We want to find the isotropic strain at which the shortest interatomic distance of TiO2 (anatase) comes to 1.956 Å, to within 0.003 Å, and use PBEsol calculations in the unnamed code for this purpose. Runs exist for 0, +0.6, +1.2, +1.8, +2.4 and +3 % and for no other settings, so the question has to be answered on this grid.

The first run, at 0 %, gives 1.928 Å. As stretching the lattice lengthens the bonds, and the present value is too low, the search moves towards +0.6 %. With this setting we obtain 1.941 Å. From a straight line through the two latest points, the target should lie near +1.29 %. The closest setting available, +1.2 %, yields 1.954 Å. The result therefore meets the target of 1.956 Å within the tolerance, and we end the search.